Target: a volume per atom of 19.10 Å³ for MgSn5O6 (Cm), within 0.02 Å³, to be reached by adjusting the strain along [010] under uniaxial stress. Runs use PBE in VASP. The settings open to us are limited to 0, +0.8, +1.6 and +2.4 %.

The first run, at 0 %, gives 18.77 Å³. Next run: +1.6 %, chosen because the value is too low and stretching a crystal usually gives it more volume. It gives 18.99 Å³. Drawing a straight line through the last two results puts the target near +2.40 %. Next run at +2.4 %, the nearest available, gives 19.10 Å³. This is within the tolerance, so the search ends.